**A search among films that contain fluorine for a given ionisation energy**

This page tracks a search through 14 films that contain fluorine for an ionisation energy of 8.079 eV within 0.100 eV, with each candidate calculated separately in VASP 6.6.1 at the PBEsol level. Before these calculations, all structures were relaxed with PBE.

The table below collects the band gap for every candidate, taken from earlier calculations.

| candidate | crystal structure | film | band gap (eV) |
|---|---|---|---|
| CdF2(110) | fluorite | 3.9 Å | 3.1 |
| RbNaTiF6(110) | F-43m | 12.0 Å | 4.3 |
| Al4N3F3(100) | C2 | 16.4 Å | 1.6 |
| CaHF(110) | half-Heusler | 9.7 Å | 3.9 |
| Cd3Br2F4(111) | – | 10 Å, Br at the surface | 2.0 |
| Na3HF2(100) | C2/m | 5.0 Å | 3.2 |
| BiF3(100) | Pnma | 9.8 Å | 4.4 |
| MgF2(001) | Pa-3 | 7.5 Å | 5.3 |
| Pb2ClOF(110) | Cmme | 5.3 Å | 3.0 |
| CaMgF4(010) | Cmmm | 10.7 Å | 5.6 |
| LuF3(11-20) | P-3m1 | 3.9 Å | 7.4 |
| LuYSe2F2(11-20) | R-3m | 8.1 Å | 2.2 |
| Rb2SnF6(10-10) | P-3m1 | 21.4 Å | 5.1 |
| Li2HfF6(11-20) | P-31m | 10.1 Å | 4.7 |

The choice is guided by a pattern seen in earlier results for films that contain fluorine: a larger band gap mostly comes with a higher ionisation energy.

Starting with LuF3(11-20), the ionisation energy is 9.729 eV. That is too high, so a crystal with a smaller band gap is next: CaMgF4(010), whose band gap is 5.6 eV. It gives 8.016 eV. This is the crystal we were looking for, so the search ends here, after two runs.